**Finding the biaxial strain in the (11-20) plane that gives GeSn (R-3m) a target density**

We look for the biaxial strain in the (11-20) plane at which GeSn (R-3m) has a density of 5.51 g/cm³, within 0.01 g/cm³, using PET-OMat-S calculations in UPET 0.3.1. Calculations are available only at the following settings: -4.5, -3, -1.5 and 0 %.

At 0 %, the result is 5.23 g/cm³. So far the result is too low. It is known that stretching a crystal usually lowers its density. The search therefore continues with -1.5 % and obtains 5.33 g/cm³.

From the last two runs, a linear estimate gives about -4.2 %. The closest available setting, -4.5 %, yields 5.52 g/cm³. Here the result meets the tolerance, and the search ends.